At which share of Sc replaced by Al does the density of ScNi (CsCl type) reach 5.984 g/cm³, within 0.030 g/cm³? Calculations with PBEsol in VASP 6.6.1 answer this. Runs can only be done at 0, 33.3, 66.7 and 100 %.

At 100 %, the first value is 6.064 g/cm³. An end setting was tried first, and the value it gave lies above the target. The remaining candidates are therefore all on one side. 33.3 % is next and yields 5.777 g/cm³. A straight line through the last two runs reaches the target at about 81 %. The nearest available setting is 66.7 %, which gives 5.920 g/cm³. No available setting meets the target. The neighbouring settings 66.7 % and 100 % give results on either side of 5.984 g/cm³, but both miss the tolerance. Closest is 66.7 %, at 5.920 g/cm³. Linear interpolation puts the target at about 82 %.